This search covers 10 crystals of space group Pm that contain nitrogen. The target is a band gap of 1.821 eV, within 0.100 eV. We run LAK in VASP for one candidate at a time. The crystal structures were relaxed beforehand with another method, r2SCAN.

The table below lists the known mean atomic mass of each candidate.

```
candidate   mean atomic mass (u)
YScIn2N4                   52.44
HfTaN                     124.48
Al2Ga2SbN3                 44.65
Ta2MoCN2                   82.98
ZnAl2GeN4                  31.00
Y2Al3B3N8                  25.20
ZnAl2SiN4                  25.43
Si3Sn3N8                   39.46
ZnAl2SnN4                  36.76
ZrHfN                      94.57
```

For crystals of space group Pm that contain nitrogen, earlier results show that a higher mean atomic mass mostly goes with a smaller band gap. We use this to pick the next candidate.

The search begins with Y2Al3B3N8, which gives 1.989 eV.

The result is too high, so we go to a higher mean atomic mass. The next candidate is ZnAl2SiN4 (mean atomic mass 25.43 u). We get 3.370 eV.

For ZnAl2SiN4, the value went the wrong way. The rule of thumb does not hold here. The mean atomic mass is not the only factor. The search goes on. Since the value lies above the target, YScIn2N4 is chosen for its higher mean atomic mass of 52.44 u. Its result is 1.882 eV.

So this crystal is the one we wanted. We stop.